The goal is the biaxial strain in the (001) plane at which LaMgNi4 (F-43m) has an in-plane stress of -5.140 GPa, to within 0.500 GPa. Each run uses PET-OMAD-S in UPET. Runs are possible only at -3, -1.5, +1.5 and +3 %.

The first run, at +3 %, gives 4.035 GPa. The value so far is too high. Since more stretching needs more tensile stress, the next setting is -1.5 %. It gives -2.405 GPa.

A linear estimate from the last two points gives about -3.4 %. We run the closest available setting, -3 %, and get -5.238 GPa. This meets the target, -5.140 GPa, within the tolerance. The search took three runs.